## Which of the crystals that contain cadmium reaches a chosen formation energy

This section searches 11 crystals that contain cadmium for a formation energy of −0.938 eV/atom, with a tolerance of 0.060 eV/atom. We compute the formation energy of one candidate after another with r2SCAN in the unnamed plane-wave code.

The following table lists the mean atomic mass of each candidate, which is known beforehand.

\begin{tabular}{lr}
\hline
candidate & mean atomic mass (u) \\
\hline
Cd8Cu3Pt (Pm-3m) & 107 \\
MgCd3Se2S2 (Cmm2) & 73 \\
Zn5Cd2Te6S (R3m) & 96 \\
ZnCdGeS4 (Imma) & 54 \\
Cd3As2 (Pn-3m) & 97 \\
In2Cd (antifluorite) & 114 \\
NaCd4As3 (R-3m) & 87 \\
CaMg2ZnCd2O6 (Cm) & 40 \\
HfCdCu2O4 (P-3m1) & 60 \\
BeCd2Se3 (Cc) & 78 \\
ZnCd4Te5 (Imm2) & 115 \\
\hline
\end{tabular}

Earlier calculations on crystals that contain cadmium reveal a trend: the crystals with a higher mean atomic mass mostly show a higher formation energy as well. The search follows this trend. For ZnCd4Te5, our first candidate, the calculation yields −0.561 eV/atom. The value lies above the target. We therefore choose Zn5Cd2Te6S, with a lower mean atomic mass of 96 u, and obtain −0.564 eV/atom. We are above the target and move to BeCd2Se3, whose mean atomic mass of 78 u is lower. This gives −0.791 eV/atom. Drawing a straight line through the two latest results, we expect the target at a mean atomic mass of roughly 66 u. HfCdCu2O4, with 60 u, lies nearest among the rest. It yields −1.520 eV/atom. A straight line through the last two results puts the target at a mean atomic mass of about 74 u. Among the remaining candidates, MgCd3Se2S2 comes nearest (73 u), and it gives −0.979 eV/atom. The calculation for MgCd3Se2S2 gives −0.979 eV/atom, which meets the target. The search takes five runs in all.